It is asked which of 9 crystals of three elements has a Fermi velocity of 1.905 ×10⁵ m/s, within 0.200 ×10⁵ m/s. The Fermi velocity is calculated with revPBE in VASP 6.6.1 for one candidate at a time. Prior to these calculations, the structures had been relaxed with PBEsol. Values of the mean atomic mass, known beforehand for every candidate, are collected in the following table.

| candidate | mean atomic mass (u) |
|---|---|
| Ti2HgSn (Pmmm) | 103.76 |
| GeSn2C (R3m) | 80.52 |
| Ti2SiGe (P-6m2) | 49.11 |
| PdPtTe2 (R3m) | 139.18 |
| FeCo2Pt (P2/m) | 92.20 |
| ZrVN2 (Imm2) | 42.55 |
| Fe2PdPt (Pmmm) | 103.30 |
| InPdSn2 (P-3m1) | 114.66 |
| HfVN2 (Imm2) | 64.36 |

In earlier results for crystals of three elements, the Fermi velocity mostly rises with the mean atomic mass, a higher mean atomic mass going with a higher Fermi velocity. This trend guides the selection. The search begins with GeSn2C, and its Fermi velocity is found to be 4.442 ×10⁵ m/s. Since the value exceeds the target, a candidate with a lower mean atomic mass is chosen, namely ZrVN2 (42.55 u). The calculation yields 1.962 ×10⁵ m/s. The target of 1.905 ×10⁵ m/s is met within the tolerance, and the search among the crystals ends here.